The task is to find, among 11 crystals that contain magnesium, a crystal whose volume per atom is 21.830 Å³, within 0.700 Å³. Each candidate is calculated in turn with WC as implemented in SIESTA 5.4.2.

The following table gives the mean atomic mass, which is known for all candidates.

```
candidate,structure,mean atomic mass (u)
Mg2CdAg,Heusler,67
Mg2Mn3O8,C2/m,26
Mg3CdO4,Pm-3m,31
LuMg,CsCl type,100
Mg3Cd3Se5S,P3m1,70
MgHgSi2S5O,P1,46
Mg5SeS4,Cm,33
MgCu2O4,I4_1/a,31
MgTe,NiAs type,76
MgO2,Pa-3,19
MgO,R-3m,20
```

Among crystals that contain magnesium, a higher mean atomic mass has mostly gone together with a larger volume per atom in earlier results, and the choice of candidates is guided by this.

The search begins with Mg3Cd3Se5S. Its volume per atom is 26.604 Å³. Because this is too high, the search moves to MgHgSi2S5O, a crystal with a lower mean atomic mass of 46 u. Its result is 17.493 Å³. Since the result is too low, the next candidate should have a higher mean atomic mass. We choose Mg2CdAg, with 67 u, and obtain 19.019 Å³. For the wanted crystal, the guiding rule and the computed results point to a mean atomic mass in the range from 67 u to 70 u. None of the candidates not yet tried lies within that range, and so the search stops after the three runs. The nearest value we obtained was 19.019 Å³, for Mg2CdAg.